We want to find the pressure at which Hf2SiC (R-3m) has a Fermi velocity of 6.2 ×10⁵ m/s, to within 0.1 ×10⁵ m/s, using LDA calculations in GPAW. Before these calculations, all structures were relaxed with PBE. Calculations are available only at the following settings: 0, 2, 4 and 8 GPa.

The first run, at 0 GPa, gives 5.7 ×10⁵ m/s.

The opening run was placed at the edge of the range of settings. Its result fell short of the target, which leaves only the settings on one side to explore. Moving to 4 GPa gives 6.0 ×10⁵ m/s.

A linear estimate from the last two points puts the target near 6.7 GPa, so we run at 8 GPa, the closest setting, and obtain 6.2 ×10⁵ m/s.

That is close enough to the target of 6.2 ×10⁵ m/s, and the search stops.